**Finding the strain along [010] under uniaxial stress that gives TaNbMo2S8 (Pm) a chosen density**

Aim of this experiment: find the strain along [010] under uniaxial stress that brings the density of TaNbMo2S8 (Pm) to 5.411 g/cm³ (tolerance 0.007 g/cm³). Method: r2SCAN+D3(BJ), as implemented in VASP 6.6.1. Each run must use one of the settings -3.6, -2.4, -1.2 and 0 %. Other settings are not available.

The first run, at -1.2 %, gives 5.449 g/cm³. Known from physics: stretching a crystal usually lowers its density. With the current value too high, the search moves to 0 % and obtains 5.407 g/cm³.

With this, the target of 5.411 g/cm³ is met within the tolerance, and the search stops. By interpolation between the runs, the setting for exactly 5.411 g/cm³ is about -0.11 %.